The question was at which strain along [0001] under uniaxial stress the minimum direct gap of BiFeO3 (R3c) would be 0.835 eV, with a tolerance of 0.006 eV. It was answered by runs with PBEsol in VASP 6.6.1. The available settings were limited to -2, -1, 0, +1 and +2 %, and no runs were made at other values.

The run at -1 % came first and gave 0.809 eV. Because the value was too low and the direction of change was not yet known, -2 % was tried next, with a result of 0.777 eV. A straight line through the last two runs reached the target at about -0.2 %. The nearest available setting, 0 %, gave 0.836 eV. This met the tolerance, and the search stopped after three runs.